## Matching a target ionisation energy within a set of films with (11-20) faces

Among 12 films with (11-20) faces, one with an ionisation energy of 4.717 eV, within 0.070 eV, was searched for by calculating candidates one by one with PBEsol in the unnamed code. The band gap of each candidate, known from earlier calculations, is listed in the following table.

```
candidate,crystal structure,film,band gap (eV)
Ge3Sn(11-20),P3m1,"8.3 Å, H-capped",1.1
BaAgP(11-20),P6_3/mmc,4.4 Å,0.9
AlGaIn3Sb5(11-20),R3m,4.5 Å,1.1
GaIn4P5(11-20),R3m,4.1 Å,1.7
MgGaInO4(11-20),R3m,6.7 Å,1.8
GaSb(11-20),wurtzite,10.8 Å,0.8
NaLiCl2(11-20),R-3m,7.5 Å,4.8
NaAlO2(11-20),R-3m,5.7 Å,3.7
SiGe3Sn2(11-20),P3m1,"4.2 Å, H-capped",1.7
Zn2Cd2SeS3(11-20),R3m,6.0 Å,1.9
InCuSe2(11-20),R3m,4.1 Å,1.3
ScInS2(11-20),P6_3/mmc,5.5 Å,0.9
```

Among films with (11-20) faces, a larger band gap has mostly gone with a higher ionisation energy in earlier results. The search was guided by this relation. Starting with SiGe3Sn2(11-20), we obtain an ionisation energy of 4.922 eV. With the value above the target, we turned to InCuSe2(11-20), whose band gap is smaller at 1.3 eV, giving 5.320 eV. Moving away from the target, the result of InCuSe2(11-20) shows that the band gap is not the only relevant factor. We continued with further candidates. Next, GaSb(11-20) was chosen for its smaller band gap of 0.8 eV, since the previous value was too high. It yields 4.713 eV. No other candidates were needed, because this crystal meets the target of 4.717 eV within the tolerance.